## Nb2W2Mo (C2/m): finding the right biaxial strain in the (001) plane for a target density

We want the density of Nb2W2Mo (C2/m) at 13.705 g/cm³, within 0.020 g/cm³, and need the biaxial strain in the (001) plane that gets us there. Method: LDA, program: VASP. The available settings are limited to -3, -2, -1 and 0 %, and the answer must be sought among these.

The first run, at 0 %, gives 13.497 g/cm³. −1 % is the next setting to try, since the current value is too low and stretching a crystal usually lowers its density. It comes out at 13.606 g/cm³. From a straight line through the two latest results, the target should be near −1.9 %. At −2 %, the closest option, the result is 13.707 g/cm³. Close enough to 13.705 g/cm³, so we're done.

Below is the full list of runs described above, kept in run order.

```
strain (%)  density (g/cm³)
0                    13.497
−1                   13.606
−2                   13.707
```